## Tuning the lattice parameter a of TiN (rock salt) by pressure

Target: lattice parameter a of TiN (rock salt) equal to 4.2391 Å ± 0.0010 Å, varying the pressure. Method: SevenNet-0, run in SevenNet. Calculations are available only at the following settings: 0, 1.5, 3 and 4.5 GPa.

The first run, at 0 GPa, gives 4.2531 Å. The current result is too high, and pressure usually shortens the lattice parameters. The search therefore moves to 3 GPa. Result: 4.2389 Å. The deviation from 4.2391 Å is within the tolerance. The search is complete after two runs.